Here 13 crystals that contain lithium are screened for a shear modulus of 77 GPa, with a tolerance of 3 GPa, by calculating one candidate after the other with MACE-MPA-0 in MACE. From earlier calculations, the formation energy of each candidate is already known:

| candidate | structure | formation energy (eV/atom) |
|---|---|---|
| KLiBi2O6 | R3 | −1.2532 |
| LiMgOs2O6 | R32 | −1.5340 |
| Li4Hg2SiGeO8 | Pm | −1.9007 |
| NaLiLa2Hf4O12 | P1 | −3.4570 |
| Li2Al2SeS3 | C2 | −1.2356 |
| Ca2Li2Mg2O5 | P-3m1 | −2.6267 |
| Li2Ta2CdO7 | I4/mmm | −2.5091 |
| LiCuSi2 | Cmcm | −0.0674 |
| Li3Al2GaO6 | Cm | −2.4030 |
| Li2LaAl | Heusler | −0.1845 |
| Na3LiO2 | Ibam | −1.2239 |
| Li4ZnGaAg2 | R3m | −0.2686 |
| LiIn2Cu3 | P6_3/mmc | 0.0660 |

Earlier results for crystals that contain lithium show that those with a higher formation energy mostly have a lower shear modulus, which helps guide the choice of the next candidate.

For the first candidate, Li2LaAl, the calculated shear modulus is 33 GPa.

Being too low, this calls for a candidate with a formation energy that is lower. Li3Al2GaO6, at −2.4030 eV/atom, gives 44 GPa.

As the result lies below the target, the search continues with NaLiLa2Hf4O12, where the formation energy is lower at −3.4570 eV/atom, and obtains 83 GPa.

The result is too high, so a crystal whose formation energy is higher comes next. That is Ca2Li2Mg2O5 (−2.6267 eV/atom), which gives 76 GPa.

This crystal fits the requirement, so no further candidates need to be checked.